Finding the biaxial strain in the (0001) plane that gives MgZnO2 (P3m1) a chosen strain normal to the plane

At which biaxial strain in the (0001) plane does the strain normal to the plane of MgZnO2 (P3m1) reach 1.8 %, within 0.2 %? This section answers the question with PBEsol calculations in Quantum ESPRESSO 7.5. The set of allowed settings is limited to -2, -1, +1 and +2 %.

A first calculation at +2 % yields -2.7 %. At this point the value is too low. It is known that a crystal that is stretched in a plane usually gets thinner across it, so the search moves to -1 %. The result there is 1.1 %. A straight line through the last two runs reaches the target at about -1.6 %. The nearest available setting is -2 %, which gives 2.2 %. Neither -2 % nor -1 % gives a result within the tolerance, although 1.8 % lies between their results and no setting exists between them. Of the two, -2 % is closer, with 2.2 %. If we draw a straight line between the two results, it meets the target at about -1.6 %.